This search covers 16 point defects in crystals that contain oxygen. The target is a change in volume per atom of 3.54 %, within 0.30 %. We run r2SCAN in the unnamed code for one candidate at a time.

Here is the distance to the site's neighbours for each candidate, taken from earlier calculations.

```
candidate   crystal structure                      defect  mean distance to neighbours (Å)
V2O5                     Pmmn  Ru-doped, cell of 28 atoms                             1.89
Ga3InCu4O8               P2/m  Zn-doped, cell of 32 atoms                             1.92
SnSiO4                   Cmmm  Nb-doped, cell of 24 atoms                             2.03
Si2GeO6                    C2  Bi-doped, cell of 36 atoms                             2.10
NbInO4                   P2/c  Ga-doped, cell of 24 atoms                             2.04
SiO2                 P4_12_12  Cd-doped, cell of 24 atoms                             2.11
TiZnO3                    R3c  Cu-doped, cell of 40 atoms                             2.09
MnNiHO3                Cmc2_1  Ag-doped, cell of 24 atoms                             2.13
LaN3O6                    R3m  Sr-doped, cell of 50 atoms                             2.66
Zr2HfTiO8                C222   Y-doped, cell of 36 atoms                             2.24
Ba2LaTaO6                 R-3  Se-doped, cell of 30 atoms                             2.70
GaCuO2                 Pna2_1                    12.5% Al                             1.77
BaZrO3       cubic perovskite  As-doped, cell of 40 atoms                             2.49
Na3ClO                  Pm-3m  Br-doped, cell of 40 atoms                             3.19
MgZn5O6                    Cm  Al-doped, cell of 36 atoms                             1.79
BaY2O4                 spinel  Rb-doped, cell of 56 atoms                             2.61
```

Earlier results for point defects in crystals that contain oxygen show a pattern. Those with a larger distance to the site's neighbours mostly have a larger change in volume per atom. This guides our choice.

The first candidate is Nb-doped SnSiO4. The calculation gives 0.05 %. This falls short. We try As-doped BaZrO3, with a larger distance to the site's neighbours of 2.49 Å. It gives 3.56 %. So this crystal is the one we wanted. We stop.